### Finding the shear strain between [010] and [100] at which Mn2FeNi3 (Pmmm) has a desired mean nearest-neighbour distance

The aim was to find the shear strain between [010] and [100] at which Mn2FeNi3 (Pmmm) attained a mean nearest-neighbour distance of 2.427 Å within 0.003 Å. Calculations were performed with PBEsol in VASP. Only the settings 0, +2.25, +4.5 and +6.75 % were available for the calculations.

The starting point was 0 %, with a result of 2.484 Å. With the first result too high at an end of the available range, all remaining candidates lay on a single side. +4.5 % was tried next and gave 2.445 Å. Drawing a straight line through the last two points gave an estimate of about +6.6 %. The nearest available setting was +6.75 %, which gave 2.425 Å. The target of 2.427 Å was thus met within the tolerance, and no further runs were made.